### A search of crystals that contain antimony for a given mean nearest-neighbour distance

This experiment searches 13 crystals that contain antimony for a mean nearest-neighbour distance of 1.964 Å, allowing 0.040 Å either way. Each candidate is calculated separately with SevenNet-l3i5, using SevenNet. As a guide, the mean atomic mass of each candidate, already known, is listed in the following table.

| candidate | structure | mean atomic mass (u) |
|---|---|---|
| AlCdSbSe | R3m | 85.0 |
| Au12Pb3Sb | Fmm2 | 194.2 |
| BiSbO4 | P-4m2 | 65.8 |
| Cs3K2AgSb2 | R-3m | 103.5 |
| BiSbAsPO8 | Pm | 47.1 |
| Cd2CoNiSb8 | P-1 | 109.7 |
| In3Sb2As | Cc | 110.5 |
| TaOsSb2O8 | I-4 | 61.9 |
| VNiSb | half-Heusler | 77.1 |
| Ga2In3Sb3As2 | Cm | 99.9 |
| Ge3Sb4 | P31c | 100.7 |
| Ag2Sb2Te3Se | I4/mmm | 115.1 |
| GaSbTe3 | Cc | 114.9 |

The choice of candidates is guided by a trend seen in earlier results for crystals that contain antimony: where the mean atomic mass is higher, the mean nearest-neighbour distance is mostly larger as well. GaSbTe3 is calculated first, and its mean nearest-neighbour distance is 2.705 Å. The value is too high, so the search turns to a lower mean atomic mass: BiSbAsPO8, at 47.1 u, gives 1.716 Å. A linear estimate from the last two results places the target near a mean atomic mass of 64.1 u. The closest remaining candidate is BiSbO4, with 65.8 u, which yields 2.214 Å. Assuming a linear relation through the last two results, the target corresponds to a mean atomic mass of about 56.4 u. The remaining candidate closest to this is TaOsSb2O8, with a mean atomic mass of 61.9 u, and it yields 1.965 Å. With this the search is complete. This crystal meets the target of 1.964 Å within the tolerance.